Search among single layers for a crystal with a given in-plane Young's modulus

The aim is to find, among 12 single layers, a crystal whose in-plane Young's modulus is within 2 N/m of 61 N/m. Each candidate is calculated in turn with CHGNet 0.3.0 in the chgnet package. From earlier calculations, the candidates have the following mean nearest-neighbour distances.

<table>
<tr><th>candidate</th><th>mean nearest-neighbour distance (Å)</th></tr>
<tr><td>SnSeS</td><td>2.6502</td></tr>
<tr><td>Bi2Te3</td><td>3.0801</td></tr>
<tr><td>ZrSe2</td><td>2.7097</td></tr>
<tr><td>FeCl3</td><td>2.4100</td></tr>
<tr><td>B3P2N</td><td>1.5980</td></tr>
<tr><td>TiS2</td><td>2.4312</td></tr>
<tr><td>BN</td><td>1.4507</td></tr>
<tr><td>Bi2Se3</td><td>2.9222</td></tr>
<tr><td>KF</td><td>2.6568</td></tr>
<tr><td>CsF</td><td>2.9465</td></tr>
<tr><td>Zr2HfSe6</td><td>2.6931</td></tr>
<tr><td>Bi2S3</td><td>2.7869</td></tr>
</table>

Previous results for single layers link a larger mean nearest-neighbour distance mostly to a lower in-plane Young's modulus, and the choice is based on this. The search begins with FeCl3, with an in-plane Young's modulus of 15 N/m. Too low. The next candidate has a smaller mean nearest-neighbour distance: B3P2N, at 1.5980 Å, gives 61 N/m. The search therefore ends here, with this crystal as the one sought.